Sought: the biaxial strain in the (0001) plane at which AgOsS3 (R3c) has a density of 7.167 g/cm³, within 0.004 g/cm³. Calculated with PBE in VASP. No settings other than -2, -1, 0, +1 and +2 % are available for runs.

At 0 % the result is 7.192 g/cm³.

The value so far is too high. Since stretching a crystal usually lowers its density, the next run uses +2 %, which gives 7.166 g/cm³.

That is close enough to the target, so the search stops here.